# Search over pressure for a chosen density of CsGaSeO (Pmm2)

This search looks for the pressure that brings the density of CsGaSeO (Pmm2) to 5.060 g/cm³, to within 0.008 g/cm³, using PBEsol calculations in VASP 6.6.1. Calculations can be performed at 0, 0.5, 1 and 1.5 GPa only.

A first calculation at 1.5 GPa gives 5.119 g/cm³. The current value is too high. Since pressure raises the density, the next run uses 0.5 GPa, which gives 5.008 g/cm³. Drawing a straight line through the last two results puts the target near 0.97 GPa. The next run uses 1 GPa and gives 5.064 g/cm³. That lies within the tolerance, which ends the search.